The aim is to find, among 8 crystals that contain cadmium, a crystal with a formation energy of -2.523 eV/atom, accepted within 0.090 eV/atom. Each candidate is calculated separately with PBEsol, using Quantum ESPRESSO. The table below lists the mean nearest-neighbour distance of each candidate, taken from earlier calculations.

```
candidate   structure  mean nearest-neighbour distance (Å)
CdCu2SnSe4      I-42m                               2.4484
CdHgTeS          P3m1                               2.6051
Ca3MgCdO5        Imm2                               2.2825
Mg2Zn3CdS6       P31m                               2.3573
MgCd3Ag4        Im-3m                               2.8574
K2CdCl2F2      I4/mmm                               2.3586
CsYCdN2         P-4m2                               2.4886
Ca4CdO5          Immm                               2.3631
```

In earlier results for crystals that contain cadmium, the formation energy mostly rises with the mean nearest-neighbour distance, so that a larger mean nearest-neighbour distance goes with a higher formation energy. The candidates are chosen accordingly.

The first calculation is for MgCd3Ag4. Its formation energy comes out as -0.129 eV/atom. Since the value is too high, a candidate with a smaller mean nearest-neighbour distance is chosen next. This is CsYCdN2, whose mean nearest-neighbour distance is 2.4886 Å, and its result is -0.429 eV/atom. Because the value is too high, the search turns to Ca3MgCdO5, which has a smaller mean nearest-neighbour distance (2.2825 Å). The calculation gives -2.565 eV/atom. This crystal is the one that was looked for, so the search ends here.